The task is to find, among 10 films that contain nickel, one whose maximum atomic spin moment is 3.2 μB within 0.1 μB. The maximum atomic spin moment comes from LDA calculations in SIESTA 5.4.2, run for one candidate at a time. These runs start from structures that had already been relaxed with PBE.

Earlier calculations give the density of states near the Fermi level for every candidate, listed below.

```
candidate       crystal structure                     film  DOS within 0.2 eV of the Fermi level (states/eV per atom)
Mg7Ni2O9(110)                   –  14 Å, Ni at the surface                                                      0.377
FeNiPt2(110)               P4/mmm                    5.8 Å                                                      1.451
Fe2CoNi(010)                   Cm                    5.0 Å                                                      1.198
Fe2Ni3(001)                  Immm                    6.3 Å                                                      1.197
FeCoNi2B2(110)               Fmm2                    3.6 Å                                                      0.888
Fe3Ni2Pt(100)                Cmmm                    5.5 Å                                                      1.071
Ni2Cu(11-20)            CdI2 type                    6.3 Å                                                      1.580
Ni5Pt(110)                   Pmmm                    8.4 Å                                                      1.828
Ni2Pd(101)                 I4/mmm                    7.7 Å                                                      1.912
Ni2CuIr(110)                 Pmmm                    8.5 Å                                                      1.679
```

In earlier results for films that contain nickel, the density of states near the Fermi level and the maximum atomic spin moment mostly move in opposite directions. A higher density of states near the Fermi level therefore points to a smaller maximum atomic spin moment, and that guides the choice.

First up is Ni2Pd(101). Its maximum atomic spin moment comes out at 0.8 μB. The last result lies below the target. Going to a lower density of states near the Fermi level, the choice is Fe3Ni2Pt(100) with 1.071 states/eV per atom, giving 3.2 μB. With this result inside the tolerance, the search is complete after two runs.